We are looking for a crystal among 9 crystals that contain indium whose mean nearest-neighbour distance is 2.209 Å to within 0.020 Å. The mean nearest-neighbour distance is calculated for one candidate after another, using LDA in CP2K 2026.2.

The table below gives the known mean atomic mass of each candidate.

| candidate | mean atomic mass (u) |
|---|---|
| AlGaInP3 (P3m1) | 50.7 |
| GaIn3P4 (I-43m) | 67.3 |
| Sc6AlInN8 (C2/m) | 32.7 |
| AlInCu2Sn2O8 (C2/m) | 45.3 |
| AlIn3N4 (Cm) | 53.4 |
| YInCO (P6_3mc) | 57.9 |
| InCuI4 (P2/m) | 114.3 |
| Al2GaInSb2As2 (Pm) | 79.0 |
| Cr2In (I4/mmm) | 72.9 |

A useful guide here comes from earlier results for crystals that contain indium. In these, a higher mean atomic mass is mostly found together with a larger mean nearest-neighbour distance, and we chose candidates accordingly.

1. The calculation for Sc6AlInN8, the first candidate, gives 2.148 Å.
2. Since we are below the target, we look for a higher mean atomic mass. For AlInCu2Sn2O8 it is 45.3 u, and the result is 1.978 Å.
3. The result for AlInCu2Sn2O8 does not fit the rule of thumb, since it lies further from the target than before. More than the mean atomic mass must play a part, so we keep searching. We need to bring the value up, so the next crystal should have a higher mean atomic mass. We pick YInCO (57.9 u) and get 2.200 Å.

This crystal is therefore the one we set out to find, with 2.209 Å as the target, and no further candidates needed checking.